# Identifying a crystal with a set density among crystals that contain nickel

Using VASP 6.6.1 with PBEsol, density is calculated candidate by candidate to find which of 15 crystals that contain nickel reaches 10.868 g/cm³ within 0.300 g/cm³.

For every candidate, mean atomic mass is known in advance:

| candidate | structure | mean atomic mass (u) |
|---|---|---|
| MnNiAsBr | P3m1 | 67.1 |
| Li2AlNiO4 | C2/m | 20.4 |
| Co2NiRh3 | R32 | 80.9 |
| ScV2Ni2N5 | Cmmm | 33.4 |
| Ni3Pd | P-3m1 | 70.6 |
| CaCoNiAs2 | I-4m2 | 61.5 |
| AlNiCuPt | P4mm | 86.1 |
| Fe3Ni7PdPt | Pmmm | 73.3 |
| HfNiSi2 | P4/mmm | 73.3 |
| Ti2Co2NiSi4 | P3m1 | 42.7 |
| Ni3PdPt2Si6 | P4mm | 70.1 |
| Ni6PtSn | P4/mmm | 83.2 |
| CoNi3 | Cu3Au type | 58.8 |
| MnFeNi2P2 | Pmn2_1 | 48.4 |
| FeNiPBr | P3m1 | 56.4 |

For crystals that contain nickel, earlier results show that a higher mean atomic mass mostly goes with a higher density. This trend guides the choice of the next candidate.

First in line is AlNiCuPt, with a density of 11.417 g/cm³.

Since the value is too high, Co2NiRh3 is tried next, having a lower mean atomic mass of 80.9 u. It yields 10.950 g/cm³.

With this, the crystal sought is found after two runs.